Which of 12 crystals that contain lithium has a band gap of 5.3 eV, within 0.2 eV? We calculated the band gap for one candidate at a time with PBE+D2 in Quantum ESPRESSO 7.5. The geometries used here come from an earlier relaxation with PBEsol. The candidates with their known mean atomic mass:

| candidate | mean atomic mass (u) |
|---|---|
| LiSbS2 (R-3m) | 48.2 |
| Li4H8Br3ClO4 (Pm) | 18.7 |
| LiCuAgTe2 (C2/m) | 86.7 |
| LiNbO3 (R-3) | 29.6 |
| LiFePO4 (Pnma) | 22.5 |
| LiAl3 (Cu3Au type) | 22.0 |
| Li2H4BrClO2 (P2_1/m) | 16.5 |
| LiCl (rock salt) | 21.2 |
| LiMnPd2 (Heusler) | 68.7 |
| Li4H8BrCl3O4 (Pm) | 14.3 |
| NaLiAl2O4 (C2/m) | 18.5 |
| LiNiAgTe2 (C2/m) | 85.7 |

The choice is guided by earlier results for crystals that contain lithium: in these, a higher mean atomic mass usually comes with a smaller band gap.

We began with LiMnPd2, which gives 0.0 eV. Since the value falls short, we chose Li4H8BrCl3O4, with a lower mean atomic mass of 14.3 u, and obtained 5.3 eV. This meets the target of 5.3 eV, so it is the crystal in question.